Adjusting biaxial strain in the (0001) plane to reach a chosen density in Ga3Pt2 (P-3m1)

For Ga3Pt2 (P-3m1), the density depends on the biaxial strain in the (0001) plane. Runs with PBEsol in the unnamed plane-wave code find the biaxial strain in the (0001) plane that gives 12.30 g/cm³, within 0.01 g/cm³. Runs are possible only at -0.75, 0, +0.75 and +1.5 %.

First run at 0 %. Result: 12.23 g/cm³.

Result so far: too low. From physics, stretching a crystal usually lowers its density. The search therefore continues with -0.75 %, which gives 12.30 g/cm³.

This is close enough. The search stops.